# Screening crystals of space group Pmn2_1 that contain sulfur for a chosen density

Which of 15 crystals of space group Pmn2_1 that contain sulfur has a density of 5.66 g/cm³, within 0.20 g/cm³? I calculated the density with rev-vdW-DF2 in VASP, one candidate at a time.

I already had the mean atomic mass for each candidate, as given below.

```
candidate,mean atomic mass (u)
PbSnS2,97.5
BiSbS2I2,108.1
W2Se3S,106.1
Re2TeS3,99.4
ReMoTe2S2,100.2
SnPbTeS,121.4
MgSnTeS,75.7
GePbSeS,97.7
Ge2SeS,64.1
Pb2SeS,131.4
SiPbS2F2,56.2
SiSnS2F2,41.5
Sn2SeS,87.1
HgSnTeS,119.7
CdSe4S,76.7
```

I relied on a trend seen in earlier results for crystals of space group Pmn2_1 that contain sulfur: where the mean atomic mass is higher, the density is mostly higher as well. For the first candidate, BiSbS2I2, the density is 5.95 g/cm³. The result lies above the target, so the next candidate was W2Se3S, with a lower mean atomic mass of 106.1 u. Its result is 8.81 g/cm³. The result for W2Se3S moved away from the target, against the rule of thumb, so the mean atomic mass is not all that counts. I continue the search. Since the result is too high, the next candidate has a lower mean atomic mass. I chose SiPbS2F2 (56.2 u), which gives 4.54 g/cm³. The linear estimate from the last two results is a mean atomic mass of about 69.3 u. Among the remaining crystals, Ge2SeS with 64.1 u is nearest, and its result is 4.80 g/cm³. A straight line through the last two results puts the target at a mean atomic mass of about 90.2 u. Of the remaining candidates, Sn2SeS comes closest (87.1 u), and it gives 5.58 g/cm³. So this is the crystal that the search was meant to find, reached after five runs.